The question is at which share of S replaced by Se the entropy at 298 K of MgS (rock salt) reaches 32.0 J/(K·mol of atoms), within 0.4 J/(K·mol of atoms). I answer it with PET-OMAD-S calculations in UPET. The settings open to me are 0, 50, 75 and 100 %. Nothing in between can be run.

The first run, at 0 %, gives 25.4 J/(K·mol of atoms).

I began at one end of the available settings. The value was too low, so the only settings left to try were on one side, and I continued with 75 %. It gave 32.0 J/(K·mol of atoms).

This value is acceptable, and I stopped the search.